### Search over biaxial strain in the (0001) plane for a given density of Co3Pd (R-3m)

The question addressed here is at which biaxial strain in the (0001) plane the density of Co3Pd (R-3m) comes to 10.27 g/cm³, allowing a deviation of 0.02 g/cm³. Calculations with PBEsol, run in VASP 6.6.1, are used to answer it. Calculations in this data set can be run only at -3, -2, -1 and 0 %, and no intermediate settings are available.

A first calculation at -2 % returns 10.41 g/cm³. The value so far was too high, and since stretching a crystal usually lowers its density, the search moved to -1 %, which gave 10.26 g/cm³. That result lies close enough to the target of 10.27 g/cm³, and no further runs were needed. By interpolation between the calculated points, the value would be exactly 10.27 g/cm³ at about -1.07 %.